Among 16 crystals that contain silver, the search looks for a Fermi velocity of 4.30 ×10⁵ m/s, within 0.30 ×10⁵ m/s. Each candidate is calculated in turn with PBE in GPAW. The volume per atom of each candidate, known from earlier calculations:

| candidate | volume per atom (Å³) |
|---|---|
| FeAg (P4/mmm) | 15.091 |
| CaLiAlAg (F-43m) | 20.279 |
| TiAlCuAg (P4mm) | 15.427 |
| TaAg (Cmmm) | 17.844 |
| LiAg3 (I4/mmm) | 17.101 |
| AgSn (CsCl type) | 22.618 |
| Ag3Hg (Cu3Au type) | 18.907 |
| NiAgRu2 (P4mm) | 14.093 |
| Ga2AgAu (Heusler) | 18.108 |
| AgTe2Se (I4/mmm) | 26.217 |
| Ag2Bi (P6/mmm) | 22.752 |
| AlAgAu (R3m) | 17.363 |
| TaAgIr2 (Heusler) | 15.968 |
| AgPdSn2 (P-3m1) | 22.144 |
| MnCdNiAg (P4mm) | 15.920 |
| ScAg2 (I4/mmm) | 18.975 |

The choice is guided by earlier results for crystals that contain silver: where the volume per atom is larger, the Fermi velocity is mostly higher as well.

The search starts with TiAlCuAg, which gives 3.73 ×10⁵ m/s. That is too low, so a crystal with a larger volume per atom is next: TaAgIr2, at 15.968 Å³. It gives 4.25 ×10⁵ m/s. The match to 4.30 ×10⁵ m/s identifies this crystal as the one sought. Two runs were made in all.